## Volume per atom of AlInAsP (R3m) as a function of biaxial strain in the (0001) plane

This search looks for the biaxial strain in the (0001) plane that gives AlInAsP (R3m) a volume per atom of 25.07 Å³, with a tolerance of 0.05 Å³. All runs use PBEsol in the unnamed plane-wave code. The available settings are limited to 0, +1, +2 and +3 %.

A first calculation at +2 % yields 24.73 Å³.

It is known that stretching a crystal usually gives it more volume. The value so far being too low, +3 % was chosen next and gave 25.08 Å³.

This is within the tolerance. The search ends after two runs.

Interpolating between the runs places exactly 25.07 Å³ at about +2.97 %.